**Search for a specified elastic constant C11 in crystals with the rock-salt structure**

Which of 10 crystals with the rock-salt structure has an elastic constant C11 of 137.9 GPa, within 10.0 GPa? We answer this by calculating the elastic constant C11 of one candidate after another with PET-OMat-S in UPET. The following table lists the volume per atom of the candidates, taken from earlier calculations.

```
candidate	volume per atom (Å³)
CrC	8.42
YSe	24.00
LaAs	29.73
MgTe	26.63
LuBi	30.44
KH	23.17
InN	13.09
PbSb	32.29
CsF	28.62
YN	14.74
```

Earlier results for crystals with the rock-salt structure show that those with a larger volume per atom mostly have a lower elastic constant C11. This guides the choice of candidates. We start with PbSb, which gives 78.9 GPa. This is below the target, so a crystal with a smaller volume per atom is next: LaAs, with 29.73 Å³. It gives 144.2 GPa. This matches the target of 137.9 GPa, so the search ends with this crystal.